We look for the biaxial strain in the (001) plane at which CrWO6 (P2_1/m) has an effective hole mass of 1.829 mₑ, within 0.010 mₑ. The runs use LDA in SIESTA 5.4.2. The structures used here are those relaxed with rev-vdW-DF2. Only the following settings are available for calculation: 0, +1, +2 and +3 %.

A first calculation at 0 % returns 1.682 mₑ.

The first run used a setting at one end of the range, and its value was too low. Only settings on one side remain, so the next run uses +1 %. It gives 1.760 mₑ.

The linear estimate from the last two runs is about +1.9 %. The next run is at the nearest setting, +2 %, and gives 1.825 mₑ.

This meets the target 1.829 mₑ within the tolerance. The search ends, having taken three runs.